To find a crystal with a minimum direct gap of 1.08 eV, within 0.10 eV, among 11 crystals that contain aluminium, the candidates are calculated successively with PBEsol in VASP 6.6.1. The candidates, together with their volumes per atom from earlier calculations, are listed below.

| candidate | structure | volume per atom (Å³) |
|---|---|---|
| AlGa4N5 | R-3m | 9.2 |
| YAl3Ga2N6 | Cm | 11.9 |
| YAl2GaO6 | Cm | 11.2 |
| Al2GaIn3As3P3 | Cm | 24.1 |
| Sc2AlInN4 | R3m | 10.8 |
| Li3AlH6 | R-3 | 8.5 |
| YScAlN3 | P3m1 | 11.2 |
| Lu2YAlO6 | R-3 | 12.2 |
| Al3GaSb2As2 | Amm2 | 25.9 |
| AlAgS2 | P3m1 | 17.9 |
| Ga3AlAs4 | P-4m2 | 22.8 |

For crystals that contain aluminium, earlier results suggest that a larger volume per atom usually accompanies a smaller minimum direct gap, and the candidates are chosen with this in mind.

The first candidate is Lu2YAlO6, for which the minimum direct gap comes out as 4.01 eV. To lower the result, the search moves to a larger volume per atom, selecting Al3GaSb2As2 (25.9 Å³). The value obtained is 0.39 eV. A straight line through the preceding two results meets the target at a volume per atom of approximately 23.3 Å³. The candidate closest to this is Ga3AlAs4, with 22.8 Å³, and it yields 0.73 eV. The last two results, joined by a straight line, point to a volume per atom of about 19.6 Å³. This is best matched among the remaining candidates by AlAgS2 (17.9 Å³), for which the value is 1.89 eV. The search concluded without a result after four runs. Taken together with the guiding criterion, the computed values indicate a volume per atom between 17.9 Å³ and 22.8 Å³ for the sought crystal, but no untried candidate lies within that range. Of the crystals studied, Ga3AlAs4 came nearest, with 0.73 eV.